Using PBEsol in VASP, we calculate the band gap of 11 crystals of space group R3m that contain sulfur one at a time until we find one that reaches 0.71 eV within 0.06 eV.

From earlier calculations we already know the formation energy of each candidate, as listed in the following table.

| candidate | formation energy (eV/atom) |
|---|---|
| ZnHg4S5 | -0.2789 |
| AgGaS2 | -0.3738 |
| Be3CdSeS3 | -0.7901 |
| Mg5Zn3S8 | -1.1259 |
| KS3Cl | -0.3729 |
| Hg5TeSe2S2 | -0.1551 |
| GePbSeS | -0.3746 |
| Li3SbTe3S | -0.5101 |
| Zn2Be3Cd2S7 | -0.7784 |
| NiS | -0.4727 |
| Zn4Cd3Se3S4 | -0.6512 |

Among crystals of space group R3m that contain sulfur, a higher formation energy has mostly gone together with a smaller band gap in earlier results. We use this trend to decide which candidate to try next.

Beginning with Mg5Zn3S8, we find a band gap of 0.94 eV.

As the last result is too high, we pick Be3CdSeS3, whose formation energy of -0.7901 eV/atom is higher, and find 0.73 eV.

The result lies close enough to the target of 0.71 eV, and this crystal is therefore the one sought.